This entry follows a search through 9 sheets that contain selenium for a minimum direct gap of 1.66 eV, within 0.05 eV. Each candidate is calculated in turn with r2SCAN+D3(BJ), using VASP. Earlier calculations have already provided the mean nearest-neighbour distance for all candidates. They are:

| candidate | form | mean nearest-neighbour distance (Å) |
|---|---|---|
| ZrSeS2 | single layer | 2.390 |
| Ga2TeSe | parallel, Te over Ga | 2.496 |
| MoSeS | 5 layers | 2.446 |
| Ga2InSe3 | single layer | 2.500 |
| Al4TeSeS2 | single layer | 2.373 |
| Hf3Te2Se3S | 2 layers | 2.665 |
| Hf4TiSe10 | 2 layers | 2.628 |
| GaSb3Te2Se4 | 2 layers | 2.733 |
| GeSn3Se8 | single layer | 2.646 |

Among sheets that contain selenium, a larger mean nearest-neighbour distance has mostly gone with a smaller minimum direct gap in earlier results, and the search uses that as a guide.

The first candidate is MoSeS, with a minimum direct gap of 1.05 eV. The result is below the target, so the next candidate should have a smaller mean nearest-neighbour distance. Al4TeSeS2, with 2.373 Å, comes out at 1.81 eV. Drawing a straight line through the last two points, the target should sit near a mean nearest-neighbour distance of 2.387 Å. ZrSeS2 is nearest among those left, with 2.390 Å, and comes out at 1.25 eV. We stopped here without finding a suitable crystal. Judging by the data collected and the rule that guided the choices, a mean nearest-neighbour distance from 2.373 Å to 2.390 Å is what's needed. None of the candidates not yet computed sits in that window. The best we got was 1.81 eV, for Al4TeSeS2.